### Volume per atom of AlFe3O6 (R3) versus strain along [0001] under uniaxial stress: search for a target value

Target: a volume per atom of 10.17 Å³ for AlFe3O6 (R3), within 0.01 Å³. The strain along [0001] under uniaxial stress is varied, and each run is calculated with SevenNet-l3i5 in SevenNet 0.13.0. Runs can be made at -1.6, -0.8, 0, +0.8 and +1.6 % and at no other settings.

At 0 %, the first run yields 10.06 Å³. The value so far is too low. Since stretching a crystal usually gives it more volume, the next setting is +1.6 %, which gives 10.16 Å³. This is within tolerance of the target, 10.17 Å³, and the search ends after two runs.